For CsGeI2Br (Pmmm), the pressure giving a lattice parameter b of 5.42 Å within 0.01 Å is sought by calculation (PW91, VASP 6.6.1). Only the following settings are open for runs: 0, 0.5, 1 and 2 GPa.

Starting at 0 GPa, the result is 5.53 Å. Current value: too high. Since pressure usually shortens the lattice parameters, the next setting is 1 GPa. Result: 5.47 Å.

The last two runs, joined by a straight line, put the target near 1.83 GPa. At 2 GPa, the nearest setting, the result is 5.42 Å. That meets the target 5.42 Å within tolerance. Search stopped after three runs.